To identify a crystal with an electron affinity of 1.34 eV (tolerance 0.10 eV) among 9 films with (001) faces, LAK calculations were run in VASP 6.6.1 for one candidate at a time. The geometries used here were taken from earlier relaxations with PBE. The band gap of each candidate, known from earlier calculations, is listed below.

```json
[
  {"candidate": "NaBiO2(001)", "crystal structure": "C2/c", "film": "9.6 Å", "band gap (eV)": 2.354},
  {"candidate": "LiAlO2(001)", "crystal structure": "P4_12_12", "film": "6.3 Å", "band gap (eV)": 4.362},
  {"candidate": "CaBr2(001)", "crystal structure": "–", "film": "11 Å, Ca at the surface", "band gap (eV)": 4.716},
  {"candidate": "Sc3Al2N5(001)", "crystal structure": "–", "film": "11 Å, Al at the surface", "band gap (eV)": 0.860},
  {"candidate": "Si(001)", "crystal structure": "diamond", "film": "15.0 Å, H-capped", "band gap (eV)": 1.589},
  {"candidate": "KI(001)", "crystal structure": "rock salt", "film": "18.0 Å", "band gap (eV)": 4.393},
  {"candidate": "Sc3In2N5(001)", "crystal structure": "–", "film": "11 Å, In at the surface", "band gap (eV)": 0.857},
  {"candidate": "ZnWO4(001)", "crystal structure": "P2/c", "film": "10.0 Å", "band gap (eV)": 3.647},
  {"candidate": "KBr(001)", "crystal structure": "rock salt", "film": "6.7 Å", "band gap (eV)": 4.962}
]
```

Candidates were selected using the trend found earlier for films with (001) faces: a larger band gap mostly came with a smaller electron affinity.

For LiAlO2(001), the first crystal calculated, the result was 2.33 eV. Since the value exceeded the target, the next candidate had a larger band gap. This was KBr(001) (4.962 eV), which gave 1.38 eV. This crystal met the requirement, and the search ended after two runs.